We look for a crystal with an estimated Vickers hardness of 5.6 GPa, give or take 0.1 GPa, among 14 crystals that contain antimony. The estimated Vickers hardness is computed for one candidate after another, with PBE in the unnamed plane-wave code. The table below lists the bulk modulus for each candidate, taken from earlier calculations.

| candidate | structure | bulk modulus (GPa) |
|---|---|---|
| Ga4SbAsP2 | Amm2 | 62 |
| Ga6SbAs2P3 | C2 | 65 |
| Al3InSb2P2 | Cm | 58 |
| Ga4SbAsP2 | R3m | 61 |
| GaIn2SbAs2 | P3m1 | 46 |
| AlGa4Sb5 | I-4m2 | 45 |
| Ga7Sb3As2P2 | P1 | 57 |
| AlGa3Sb4 | Cm | 45 |
| Al3GaIn2Sb6 | P3m1 | 43 |
| GaIn3Sb2As2 | Fmm2 | 44 |
| AlGa5Sb2As4 | P1 | 55 |
| Ga4Sb2AsP | Pm | 54 |
| Al2SbAs | P-4m2 | 57 |
| In6SbAs2P3 | P31m | 50 |

Earlier results for crystals that contain antimony show that those with a higher bulk modulus mostly have a higher estimated Vickers hardness, which helps choose where to look next.

We start with Al3GaIn2Sb6, which gives an estimated Vickers hardness of 3.6 GPa. Too low a value calls for a higher bulk modulus. The candidate Al3InSb2P2, with 58 GPa, is calculated next and gives 5.0 GPa. A straight line through the last two results puts the target at a bulk modulus of about 64 GPa. Of the candidates left, Ga6SbAs2P3 comes nearest (65 GPa), and it gives 6.5 GPa. Drawing a straight line through the last two points, the target should sit at a bulk modulus near 61 GPa. The closest remaining candidate is Ga4SbAsP2 (R3m) at 61 GPa, which gives 5.6 GPa. So this is the one, and no further candidates need checking.